## Finding a crystal with a given defect formation energy among tantalum vacancies

This search goes through 9 tantalum vacancies to find one with a defect formation energy of 5.169 eV, within 0.100 eV. Candidates are calculated one by one with PBE, using VASP 6.6.1.

The table below lists the outward shift of the neighbours for each candidate. These values come from earlier calculations.

\begin{tabular}{lrrr}
\hline
candidate & crystal structure & defect & mean outward shift of neighbours (Å) \\
\hline
TaFeO4 & P2\_1/c & Ta vacancy, cell of 35 atoms & 0.193 \\
TaNbN2 & P-3m1 & Ta vacancy, +1.2\% biaxial strain in the (0001) plane, cell of 31 atoms & 0.053 \\
TiTa2C3 & P-3m1 & Ta vacancy, cell of 23 atoms & 0.047 \\
ZrTaCN & P3m1 & Ta vacancy, cell of 35 atoms & 0.105 \\
TaSi2 & P6\_222 & Ta vacancy, cell of 26 atoms & -0.076 \\
TaWC & P3m1 & Ta vacancy, cell of 26 atoms & 0.014 \\
Ta2NbC3 & Immm & Ta vacancy, cell of 29 atoms & 0.049 \\
HfTa2C3 & P-3m1 & Ta vacancy, cell of 23 atoms & 0.059 \\
ZrTa3Si2 & Pmc2\_1 & Ta vacancy (next to 4 Si, 7 Ta and 4 Zr), cell of 23 atoms & -0.001 \\
\hline
\end{tabular}

For tantalum vacancies, earlier results give a useful rule: when the outward shift of the neighbours is larger, the defect formation energy is mostly higher too. The choice below follows this rule.

Starting with the Ta vacancy in TaWC, we obtain 4.146 eV. Too low. Following the rule of thumb, we pick the Ta vacancy in TiTa2C3, with a larger outward shift of the neighbours of 0.047 Å. The result is 5.200 eV. This crystal meets the target of 5.169 eV within the tolerance. The search ends here, after two runs.